Searching among films with (11-20) faces that contain chlorine for a given band gap

This search looked for a crystal among 11 films with (11-20) faces that contain chlorine with a band gap of 2.29 eV, within 0.20 eV. The band gap was computed one candidate at a time, with PBEsol in VASP.

Earlier calculations had given the mean nearest-neighbour distance for each candidate, as shown in the following table.

```
candidate         crystal structure                    film  mean nearest-neighbour distance (Å)
Cd2PCl(11-20)                  P3m1                   8.6 Å                                2.490
Ag2BrCl(11-20)                 R-3m                   5.9 Å                                2.702
Cd2AsCl(11-20)                 P3m1                   8.8 Å                                2.554
Li2BrCl(11-20)                    –  8 Å, Cl at the surface                                2.336
CsClO3(11-20)                   R3m                   9.5 Å                                1.827
RbBa2PCl2(11-20)              P-6m2                   6.7 Å                                3.059
Mg2PCl(11-20)                 P-6m2                  11.2 Å                                2.534
Ba2PCl(11-20)                  R-3m                   4.6 Å                                2.946
LiAgCl2(11-20)                 R-3m                   5.6 Å                                2.431
LuYPCl(11-20)                   R3m                   5.9 Å                                2.658
LuScPCl(11-20)                  R3m                   5.7 Å                                2.583
```

Earlier results for films with (11-20) faces that contain chlorine showed that those with a larger mean nearest-neighbour distance mostly had a smaller band gap, and this was used to guide the choice of candidates.

1. The first calculation was for LuYPCl(11-20), and the result was 0.00 eV.
2. The value was too low. The next candidate therefore had a smaller mean nearest-neighbour distance: Li2BrCl(11-20), with 2.336 Å, which gave 5.30 eV.
3. From a straight line through the last two results, the target corresponded to a mean nearest-neighbour distance of about 2.519 Å. Among the candidates left, Mg2PCl(11-20) was nearest at 2.534 Å. Its result was 1.49 eV.
4. The last two results, joined by a straight line, pointed to a mean nearest-neighbour distance of about 2.492 Å. The next candidate was therefore Cd2PCl(11-20), with 2.490 Å, and it gave 0.89 eV.
5. The result for Cd2PCl(11-20) did not follow the rule of thumb and moved away from the target. Other factors besides the mean nearest-neighbour distance must have played a part, and the search went on. Because the result was too low, the search turned to a smaller mean nearest-neighbour distance. LiAgCl2(11-20), with a mean nearest-neighbour distance of 2.431 Å, gave 2.22 eV.

This matched the target of 2.29 eV, and the search was stopped.